The question is which biaxial strain in the (100) plane brings the volume per atom of AlCuSe2 (I-42d) to 21.489 Å³, within 0.030 Å³. Each run uses PBEsol in the unnamed plane-wave code. Only the settings -2, -1, 0, +1 and +2 % are available for runs.

At -1 %, the result is 21.108 Å³. The value so far is too low. Since stretching a crystal usually gives it more volume, the next run uses 0 %, which gives 21.274 Å³. On a straight line through the last two points, the target lies at about +1.3 %. A run at the nearest setting, +1 %, gives 21.433 Å³. The last step went the right way but not far enough. At +2 %, further on, the result is 21.584 Å³. Neither +1 % nor +2 % gives a result within tolerance of the target, 21.489 Å³, although the target lies between their results. The nearer one is +1 % (21.433 Å³). By a straight line between the two, the target would be reached at about +1.4 %.

The runs above, in sequence:

| strain (%) | volume per atom (Å³) |
|---|---|
| -1 | 21.108 |
| 0 | 21.274 |
| 1 | 21.433 |
| 2 | 21.584 |